Ta2ZnO6 (P4_2/mnm): setting the ionisation energy by changing the thickness of a film with (001) faces

The target is an ionisation energy of 7.135 eV for Ta2ZnO6 (P4_2/mnm), with a tolerance of 0.050 eV. The thickness of a film with (001) faces is varied, and each setting is calculated with PBEsol in VASP. Only the values 4.6, 9.2, 13.7 and 18.3 Å can be sampled in the calculations.

A first run at 9.2 Å yields 7.785 eV. Too high so far. To find the direction, a second run is made at 18.3 Å, giving 7.154 eV. This meets the target of 7.135 eV within the tolerance. The search ends.